Strain along [100] under uniaxial stress as a control on the minimum direct gap of BeO (P4_2/mnm)

We sought the strain along [100] under uniaxial stress at which the minimum direct gap of BeO (P4_2/mnm) reached 9.39 eV to within 0.01 eV, using TASK calculations in VASP. All structures had first been relaxed with r2SCAN. Only the settings 0, +1.5, +3 and +4.5 % were accessible to the calculations.

The first run, at +1.5 %, gave 9.58 eV.

The value was above the target, and the direction was not yet known, so we tried +3 % next. This gave 9.49 eV.

A linear estimate from the last two runs put the target near +4.7 %, so we ran at +4.5 %, the closest setting available. It gave 9.39 eV.

That result lay close enough to the target of 9.39 eV, so no further runs were made.